The aim is the share of Pd replaced by Ni giving La2Zn3Pd4Ge3 (P6/mmm) a density of states near the Fermi level of 0.459 states/eV per atom, within 0.006 states/eV per atom, found by PBEsol calculations in VASP 6.6.1. Values exist only at 0, 25, 50, 75 and 100 %, with no intermediate settings.

Run one, at 50 %, gives 0.492 states/eV per atom. The value is too high, and one run does not show which way to go, so 0 % is tried next: 0.429 states/eV per atom.

A straight line through the last two runs reaches the target at about 24 %, and the nearest available setting, 25 %, gives 0.461 states/eV per atom. The target of 0.459 states/eV per atom is thus met within the tolerance.